## Finding the pressure that gives Al2FeRu (P4/mmm) a chosen mean nearest-neighbour distance

The question is which pressure brings the mean nearest-neighbour distance of Al2FeRu (P4/mmm) to 2.545 Å, within 0.001 Å. Runs with PBE in GPAW are used to find it. The available runs cover the settings 0, 2, 4 and 6 GPa. No other setting can be run.

A first calculation is made at 4 GPa. It yields 2.525 Å.

It is known that pressure usually brings the atoms closer together. With the current value too low, this fixes the side on which the next setting lies. The run at 2 GPa gave 2.535 Å.

The last two runs suggest, by a linear estimate, a setting of about 0.0 GPa. The closest available one is 0 GPa. It gives 2.545 Å.

With this result, the target of 2.545 Å is met within the tolerance. The search is complete.